We search for the biaxial strain in the (001) plane that brings the in-plane stress of GaAl3N4 (P-43m) to −2.6 GPa within 0.5 GPa, using PET-OMat-S in UPET. Runs are available at -1.6, -0.8, +0.8 and +1.6 % and at no other setting.

The first run, at +0.8 %, gives 2.2 GPa. It is known that more stretching needs more tensile stress. As the present result is too high, the search continues with −1.6 % and finds −4.8 GPa. A straight line through the last two runs reaches the target at about −0.85 %. The nearest available setting, −0.8 %, gives −2.3 GPa. The result lies within the tolerance, which ends the search after three runs.